At which biaxial strain in the (001) plane does the density of Nb8C3N5 (Pmmm) reach 7.876 g/cm³, within 0.006 g/cm³? This is determined here through PET-MAD-S 1.6 calculations in UPET. The admissible settings are limited to 0, +0.5, +1 and +1.5 %.

The search begins at 0 %, which gives 7.962 g/cm³.

At this stage the result is too high. It is known that stretching a crystal usually lowers its density. The search therefore moves to +0.5 %, where the value is 7.919 g/cm³.

The straight line through the previous two results meets the target at about +1.00 %. Taking the nearest available setting, +1 %, the value obtained is 7.877 g/cm³.

The target is thereby reached within the tolerance, which ends the search after a total of three runs.